Locating a crystal with a chosen shear modulus among crystals of space group I-4

Aim of this experiment: find, among 8 crystals of space group I-4, one with a shear modulus of 15.68 GPa (tolerance 1.00 GPa). Method: PET-OMat-S in UPET, one candidate after the other. We begin from values obtained in earlier calculations. The mean nearest-neighbour distance of each candidate is shown below.

<table>
<tr><th>candidate</th><th>mean nearest-neighbour distance (Å)</th></tr>
<tr><td>MgZnCd2Se4</td><td>2.5556</td></tr>
<tr><td>YScV2O8</td><td>1.8469</td></tr>
<tr><td>MgCdSi2P4</td><td>2.3427</td></tr>
<tr><td>Ba2WMoO8</td><td>1.9678</td></tr>
<tr><td>NaLaW2Se8</td><td>2.4745</td></tr>
<tr><td>BPO4</td><td>1.4852</td></tr>
<tr><td>MgCu2GeTe4</td><td>2.6258</td></tr>
<tr><td>BeCdSi2P4</td><td>2.2767</td></tr>
</table>

The choice is guided by earlier results for crystals of space group I-4. In those, crystals with a larger mean nearest-neighbour distance mostly show a lower shear modulus.

1. The first calculation, for BPO4, gives 68.00 GPa.
2. The value exceeds the target. A candidate with a larger mean nearest-neighbour distance is NaLaW2Se8 (2.4745 Å), and its result is 8.94 GPa.
3. From a linear estimate through the two most recent results, the target should lie at a mean nearest-neighbour distance of about 2.3616 Å. The next candidate is MgCdSi2P4, with 2.3427 Å, and it gives 35.86 GPa.

The search ends here without a match. The results so far and the rule that guided the search indicate that the wanted crystal should have a mean nearest-neighbour distance between 2.3427 Å and 2.4745 Å, but none of the untried candidates falls in that range. The closest result came from NaLaW2Se8, with 8.94 GPa. In all, three runs were made.